Which of the crystals that contain germanium has the wanted formation energy

This entry searches 11 crystals that contain germanium for a formation energy of −0.766 eV/atom, within 0.040 eV/atom. Each candidate is calculated in turn with PBE in the unnamed code.

The table lists the volume per atom of each candidate, taken from earlier calculations.

```
candidate           volume per atom (Å³)
WGe (P2_13)                         15.7
Ge4TeSe3 (R3m)                      25.1
Si5Ge3 (P1)                         19.6
Ni2Ru2Si2GeSn (Pm)                  14.7
Ta2Si3Ge (F222)                     16.6
Si2Ge2C (Cm)                        17.1
ZrSiGe2O8 (Amm2)                    10.3
Ge3Sn5 (Cm)                         33.5
Si8GeSnC2 (Cm)                      17.8
NiPt3Si3Ge (Pm)                     15.0
Si5GeN8 (I-4)                       10.1
```

For crystals that contain germanium, the volume per atom and the formation energy mostly rise together. Earlier results show this. The choice of the next candidate follows it.

The search starts with Si2Ge2C. The result is 0.316 eV/atom. This is too high. A crystal with a smaller volume per atom is next: Si5GeN8, with 10.1 Å³. It gives −0.786 eV/atom. This crystal is the match. The search took two runs.